### Selecting a crystal by minimum direct gap among crystals that contain bismuth

Among 10 crystals that contain bismuth, a crystal with a minimum direct gap of 1.58 eV, within 0.10 eV, is sought. Each minimum direct gap comes from an r2SCAN+D3(BJ)-ATM calculation in the unnamed plane-wave code, done one candidate after another. Values of the volume per atom from earlier calculations are collected below for all candidates.

| candidate | structure | volume per atom (Å³) |
|---|---|---|
| BiVO4 | I4_1/a | 12.607 |
| Bi4S3O3 | C2 | 21.686 |
| Ba2TaBiO6 | C2/m | 15.665 |
| BiVO4 | I4_1/amd | 14.216 |
| LaAl2BiO6 | P4/mmm | 10.664 |
| LaBiO4 | C2/c | 14.749 |
| LaAl2BiO6 | R32 | 10.765 |
| BiSbS3 | P2_1/m | 26.046 |
| GeBiTe3 | P-31m | 34.440 |
| LaSc2BiO6 | R3 | 13.420 |

For crystals that contain bismuth, earlier results indicate that the minimum direct gap is mostly smaller where the volume per atom is larger, which informs the choice of candidate.

1. For the first candidate, GeBiTe3, the result is 0.61 eV.
2. Since the result is too low, BiSbS3 is chosen for its smaller volume per atom (26.046 Å³). It gives 1.02 eV.
3. Drawing a straight line through the last two results points to a volume per atom of about 14.581 Å³. LaBiO4, with 14.749 Å³, is nearest among those left and gives 1.52 eV.

With the target of 1.58 eV met within the tolerance, this crystal is the one that was looked for.